Among 10 single layers, we searched for one with an ionisation energy of 5.71 eV, within 0.04 eV, calculating the ionisation energy with r2SCAN+D4 in VASP for one candidate at a time. The crystal structures had been relaxed with PBEsol before these calculations. For each candidate, the band gap had been obtained in earlier calculations. These values are shown below.

```
candidate  band gap (eV)
InSe                 2.2
SbAsTeSe2            0.6
GaSe                 2.6
AlB3N4               4.6
BePS3                2.5
BiSbTeSe2            1.1
BN                   5.2
InSbTe2Se            0.7
BePTe3               0.6
AlN                  3.4
```

Among single layers, a larger band gap had mostly gone with a higher ionisation energy in earlier results, and this was used to select the next candidate.

The calculation for SbAsTeSe2, the first candidate, yielded 5.35 eV. As the result was too low, InSe followed, with a larger band gap of 2.2 eV. It gave 6.28 eV. From a straight line through the two latest results, the target was expected near a band gap of 1.2 eV. We therefore calculated BiSbTeSe2, with 1.1 eV, and obtained 5.73 eV. This crystal was accordingly the one sought, and no further candidates were examined after three runs.